**Density of AlIn3Sb2P2 (Amm2) as a function of strain along [100] under uniaxial stress**

Task: find the strain along [100] under uniaxial stress that brings the density of AlIn3Sb2P2 (Amm2) to 4.915 g/cm³ (tolerance 0.005 g/cm³). Method: r2SCAN, program: VASP 6.6.1. Only the following settings are available for calculation: -2, -1, 0, +1 and +2 %.

At 0 %, the first run yields 4.891 g/cm³. The value so far is too low. Since stretching a crystal usually lowers its density, the next run uses -2 %. It gives 4.939 g/cm³. A line through the last two points meets the target at about -1.0 %. The run at -1 %, the nearest setting, yields 4.915 g/cm³. This meets the target 4.915 g/cm³ within the tolerance. The search ends, having taken three runs.